The question for this entry: at which share of Mg replaced by Ti does the linear thermal expansion coefficient at 300 K of MgB2 (P6/mmm) reach 7.19 ×10⁻⁶/K, within 0.20 ×10⁻⁶/K? We answer it with PBEsol calculations in VASP. Calculations can be done at 0, 25, 50, 75 and 100 %, and at no other setting.

Our first setting is 0 %. It gives 8.23 ×10⁻⁶/K. Because the first run already used an extreme setting and its value was too high, the search can only move in one direction. We tried 25 % next, which gives 7.30 ×10⁻⁶/K. That is close enough to 7.19 ×10⁻⁶/K to count, so the search ends after two runs.